Selecting the biaxial strain in the (11-20) plane for a given mean nearest-neighbour distance in Si2PbC3 (P6_3mc)

For Si2PbC3 (P6_3mc), the biaxial strain in the (11-20) plane is to be found at which the mean nearest-neighbour distance equals 1.8927 Å within 0.0030 Å. To this end, a series of calculations is performed in VASP with PBEsol. Runs were possible at -3, -1.5, 0, +1.5 and +3 % only, and the discussion below is confined to these settings.

The first calculation, at 0 %, gives 1.9270 Å.

At -1.5 %, the calculation gives 1.9085 Å. This setting was selected because the preceding value was too high and because stretching a crystal usually moves its atoms apart.

A linear estimate based on the last two runs places the target near -2.8 %. The closest setting that can be used is -3 %, and there the result is 1.8912 Å.

With this result, the target of 1.8927 Å is met within the tolerance, and the search concludes after three runs.